At what biaxial strain in the (0001) plane would the in-plane stress of ZnCdSeS (P3m1) reach -1.52 GPa, within 0.30 GPa? Calculations with Stillinger-Weber in LAMMPS 22 Jul 2025 were used to find out. Only a fixed set of settings was available for the simulations: -2.4, -1.2, +1.2 and +2.4 %.

The search began at +2.4 %, which gave 3.18 GPa. The value so far was too high. Since more stretching needs more tensile stress, the next run used -1.2 %, which gave -1.63 GPa. That was close enough to -1.52 GPa, and the search ended after two runs.